### Screening crystals of space group P3m1 that contain nitrogen to match a target elastic constant C44

In this example we had 11 crystals of space group P3m1 that contain nitrogen and wanted to find one with an elastic constant C44 of 172.7 GPa, within 8.0 GPa. We calculated the elastic constant C44 with PET-OMat-S in UPET, one candidate at a time.

Earlier calculations had given us the formation energy for each candidate. The table below lists them.

\begin{tabular}{lr}
\hline
candidate & formation energy (eV/atom) \\
\hline
AlGa2B3N6 & -0.64 \\
VW3N4 & -0.34 \\
InTlSbN & 0.24 \\
NbMoN & -0.47 \\
HfTiNbN3 & -1.51 \\
AlFeAsN & 0.03 \\
Cr2Mo2CN3 & -0.41 \\
Al3Ga4BAs4N4 & -0.22 \\
YAl2GaN4 & -1.09 \\
VWN2 & -0.75 \\
ZnSnN2 & 0.08 \\
\hline
\end{tabular}

Among crystals of space group P3m1 that contain nitrogen, a higher formation energy had mostly gone together with a lower elastic constant C44 in earlier results. This pattern helped us decide which candidate to try.

The search started with ZnSnN2. The calculation gave 50.7 GPa.

This was too low, so next we chose a crystal with a lower formation energy: AlGa2B3N6, whose formation energy is -0.64 eV/atom. It gave 121.2 GPa.

A straight line through the last two results put the target at a formation energy of about -1.17 eV/atom. Of the candidates left, YAl2GaN4 came nearest (-1.09 eV/atom), and it gave 8.9 GPa.

Against the rule of thumb, YAl2GaN4 took us further from the target. This showed that the formation energy alone did not decide the result, and the search went on. We were below the target. Following the rule of thumb, we tried HfTiNbN3, whose formation energy of -1.51 eV/atom is lower. The result was 173.7 GPa.

Its result fell within the tolerance of the target, and we ended the search after four runs.